For BeS (zinc blende), the strain along [001] under uniaxial stress is varied until the mean nearest-neighbour distance is within 0.0005 Å of 2.1077 Å. All runs use r2SCAN in VASP 6.6.1. The data set contains runs at -1.5, -0.75, 0, +0.75 and +1.5 % and at no other settings.

The first run, at 0 %, gives 2.1099 Å. −0.75 % is chosen next. The value so far is too high, and stretching a crystal usually moves its atoms apart. The run with −0.75 % gives 2.1077 Å. The result matches 2.1077 Å within the tolerance. The search ends after two runs.